Which of the crystals of space group Cm that contain boron has the maximum atomic spin moment I want?

The aim is a crystal with a maximum atomic spin moment of 1.135 μB, within 0.050 μB, chosen from 10 crystals of space group Cm that contain boron. Candidates are calculated one by one with PBE in VASP.

I start from the mean nearest-neighbour distance of the candidates, which is known from earlier calculations:

| candidate | mean nearest-neighbour distance (Å) |
|---|---|
| MnFe2CoB2 | 2.1295 |
| FePdB | 2.1394 |
| Sc3MnBC3 | 1.8937 |
| FePtB | 2.0665 |
| FeCoB | 2.1134 |
| FeNiB | 2.1166 |
| Fe3NiB4 | 1.9644 |
| FeCoNi2B4 | 1.9501 |
| Sc3FeBC3 | 1.8832 |
| FeCo2NiB2 | 2.1187 |

For crystals of space group Cm that contain boron, I know from earlier results that the maximum atomic spin moment mostly rises with the mean nearest-neighbour distance. Where I need a larger maximum atomic spin moment, I pick a candidate whose mean nearest-neighbour distance is larger. My first choice is FePdB, with a result of 2.443 μB. Too high, then. I move to Sc3FeBC3, whose mean nearest-neighbour distance is smaller at 1.8832 Å, and get 1.116 μB. That is within the tolerance, so this is the crystal I was looking for.